This report tracks a search for the biaxial strain in the (001) plane that brings the density of MnCoNi6 (P4/mmm) to 8.582 g/cm³ within 0.010 g/cm³, using MEAM in LAMMPS 22 Jul 2025. Only the settings 0, +1.5, +3 and +4.5 % are available for runs.

The first result, at 0 %, is 8.686 g/cm³. It is known that stretching a crystal usually lowers its density. With the value too high, the next setting is +1.5 %, and it gives 8.583 g/cm³. This is within tolerance of the target, so the search ends.